**Among crystals that contain zinc, a crystal with the wanted band gap**

Which of these 9 crystals that contain zinc has a band gap of 3.162 eV, to within 0.100 eV? We work through them one at a time with LAK in VASP. Before these calculations, all structures had been relaxed with PBE.

Below is the mean atomic mass of each candidate, known before the search starts.

```
candidate,structure,mean atomic mass (u)
ZnTe,P6_3mc,96.49
Mg2ZnCdO4,R3m,36.30
LiZnSn2,P-3m1,77.44
ScZnTlC2,P-4m2,67.75
MgHfZn3O6,R3m,44.99
Zn3SnS4,P4/mmm,55.39
ZnS,wurtzite,48.72
Mg3Zn2O5,R-3m,28.37
MgZn3HgSe5,R3m,81.59
```

For crystals that contain zinc, earlier results show a band gap that is mostly smaller where the mean atomic mass is higher. We let this guide which candidate to try.

We begin with Zn3SnS4 and obtain 0.000 eV. Too low. The next candidate is Mg2ZnCdO4, with a lower mean atomic mass of 36.30 u, and it gives 2.139 eV. To bring the value up we choose a lower mean atomic mass: Mg3Zn2O5 has 28.37 u and gives 3.125 eV. The result lies within the tolerance, so this crystal is the one we wanted.